## Screening of crystals that contain cadmium for a specified maximum zone-centre phonon frequency without LO shift

The question is which of 10 crystals that contain cadmium has a maximum zone-centre phonon frequency without LO shift of 173.52 cm⁻¹, within 20.00 cm⁻¹. The maximum zone-centre phonon frequency without LO shift is calculated with MACE-MPA-0 in MACE, one candidate at a time.

Values of the bulk modulus from earlier calculations are available for all candidates and are given in the table.

```
candidate	structure	bulk modulus (GPa)
CdSe	wurtzite	39.25
CdCu2GeSe2S2	C2	58.85
MgCdGe2O6	R3	157.33
CdAu2Ru2Ge	P-6m2	155.94
Al4CdCuO8	F-43m	167.86
MgCd5Se3S3	Pm	45.27
CdCuO2	P4/mmm	143.56
Cd2Hg3Te3Se2	Cm	35.76
CdO	zinc blende	89.21
Mg3Zn4CdS8	Pm	60.63
```

In earlier results for crystals that contain cadmium, the bulk modulus and the maximum zone-centre phonon frequency without LO shift mostly rise together, and this relation guided which candidate came next.

1. The search begins with MgCdGe2O6, which gives 661.47 cm⁻¹.
2. Since the value exceeds the target, the next candidate is Cd2Hg3Te3Se2, whose bulk modulus is lower at 35.76 GPa. Its result is 159.20 cm⁻¹.

Its result meets the target of 173.52 cm⁻¹ within the tolerance, which identifies it as the crystal sought.